For Fe2SiGe (P2_1), I want the pressure that puts the density at 7.72 g/cm³, within 0.01 g/cm³. The runs use MACE-MPA-0 in MACE. I can give results for 0, 1.5, 3 and 4.5 GPa only, since these are the settings at which runs are possible.

Starting at 0 GPa, I get 7.52 g/cm³. So far the result is too low, and pressure raises the density. I therefore tried 3 GPa next and got 7.66 g/cm³. A straight line through the last two runs reaches the target at about 4.3 GPa. The nearest available setting is 4.5 GPa, which gives 7.72 g/cm³. This is within the tolerance, so I stopped after three runs.